The task is to find the biaxial strain in the (110) plane that gives RuSn2 (I4/mcm) a strain normal to the plane of −1.6 %. The result may differ from the target by 0.2 %. Each run uses PBEsol in the unnamed code. Calculations are available only at -2, -1, +1 and +2 %.

The first setting tried is +1 %. The calculation gives −0.7 %. The current value is too high. From physics, a crystal that is stretched in a plane usually gets thinner across it. The search therefore moves to +2 %. This run gives −1.5 %. The result lies within the tolerance. The search took two runs in total.